We want to find the biaxial strain in the (100) plane at which HfSi5Ge2C4 (Pmm2) has a volume per atom of 14.316 Å³, to within 0.030 Å³, using PET-MAD-S 1.6 calculations in UPET 0.3.1. Calculations are available only at the following settings: -1.6, -0.8, 0, +0.8 and +1.6 %.

The first run, at -1.6 %, gives 13.913 Å³. With the result too low, we can rely on a simple physical fact: stretching a crystal usually gives it more volume. The setting that this suggests next is -0.8 %, and it gives 14.045 Å³.

A straight line through the last two runs reaches the target at about +0.84 %. The nearest available setting is +0.8 %, which gives 14.321 Å³. The result lies within the tolerance of the target value, so no further runs are needed.